**The volume per atom of crystals of space group P4/mmm: locating a match**

Among 13 crystals of space group P4/mmm, which one has a volume per atom of 18.968 Å³ (within 0.400 Å³)? We compute candidates singly with PBE in VASP 6.6.1. Each candidate comes with a known mean atomic mass, listed below.

```
candidate	mean atomic mass (u)
NbIr	142.56
KScZr2O6	36.25
NaLiAl2Se4	49.97
CaSnSO2	44.57
Ge2Sn2Te3Se	105.56
KScSn2O6	41.75
NbVN2	42.97
Ba3HfPb2O9	76.59
Ti2TaNbRu4	96.73
NaBiS2	74.02
GaAlAs2	61.64
NaEuGa6	74.16
In2CdSiO6	46.61
```

To choose candidates, we use a trend from earlier results: among crystals of space group P4/mmm, a higher mean atomic mass mostly comes with a larger volume per atom.

NaEuGa6 comes first. Its volume per atom is 20.249 Å³. That is too high, so we take a crystal with a lower mean atomic mass: GaAlAs2, with 61.64 u. It gives 19.141 Å³. With this the target 18.968 Å³ is reached, and this crystal is our answer. The search uses two runs.